The task is to find, among 8 crystals of space group C222 that contain oxygen, one with a transverse speed of sound of 1.68 km/s to within 0.05 km/s. Candidates are calculated one by one with PBEsol in VASP.

The known mean atomic masses of the candidates are as follows.

| candidate | mean atomic mass (u) |
|---|---|
| Zr3TiO8 | 37.5 |
| ZrGe2SnO8 | 40.3 |
| Zr3HfO8 | 48.3 |
| WSi2O6 | 37.3 |
| ZrTi3O8 | 30.2 |
| HfSi2GeO8 | 36.3 |
| Sc2TaNbO8 | 41.0 |
| ZrHf2O6 | 60.5 |

Within crystals of space group C222 that contain oxygen, earlier work shows that a lower transverse speed of sound is mostly found together with a higher mean atomic mass, and candidates are chosen accordingly.

The first candidate is Zr3HfO8, with a transverse speed of sound of 2.67 km/s. The value lies above the target, so ZrHf2O6, whose mean atomic mass of 60.5 u is higher, is calculated next, giving 1.66 km/s. As the value meets the target of 1.68 km/s within the tolerance, the search ends with this crystal.